We want the density of ZrPtSe4 (P2/c) to come to 7.15 g/cm³, give or take 0.01 g/cm³, and we look for the biaxial strain in the (100) plane that does this. Each run is a PET-MAD-S 1.6+D3(BJ) calculation in UPET. The available settings are -1, -0.5, 0, +0.5 and +1 %, and no others can be used for a run.

We start at 0 % and obtain 7.08 g/cm³. The value so far is too low. Since stretching a crystal usually lowers its density, the next run uses -1 %, which gives 7.15 g/cm³. This matches the target of 7.15 g/cm³ within the tolerance, so the search stops after two runs.